### Selection of a crystal of prescribed formation energy from crystals that contain yttrium

Sequential SevenNet-l3i5 calculations in SevenNet are used to identify, among 13 crystals that contain yttrium, a crystal with a formation energy of −0.5182 eV/atom within 0.1000 eV/atom. Previously calculated volumes per atom for all candidates are as follows.

| candidate | structure | volume per atom (Å³) |
|---|---|---|
| YAlGa | Cmcm | 20.9 |
| YAu2P2 | I4/mmm | 18.7 |
| Y4NiPt3Sb4 | P-43m | 23.6 |
| LaY2AlO6 | P3m1 | 13.4 |
| LuYAl2O6 | P-3m1 | 11.7 |
| YTi3O6 | R3 | 11.6 |
| YIn2N3 | Immm | 13.7 |
| YSc2GaN4 | I4/mmm | 12.1 |
| YInN2 | R-3m | 13.8 |
| LaYNb2O8 | C2 | 13.6 |
| LaLu2YO6 | P4/mmm | 14.9 |
| Y2ZrHfO7 | Imma | 13.4 |
| YInN2 | I4_1/amd | 14.0 |

Candidates are ordered using a trend found earlier for crystals that contain yttrium, in which a larger volume per atom mostly goes with a higher formation energy. Starting with YTi3O6, the formation energy is −2.9959 eV/atom. The last value lies below the target. Moving to a larger volume per atom, YAu2P2 (18.7 Å³) is calculated, and −0.4645 eV/atom is obtained. The crystal therefore matches the target of −0.5182 eV/atom within tolerance, after two runs.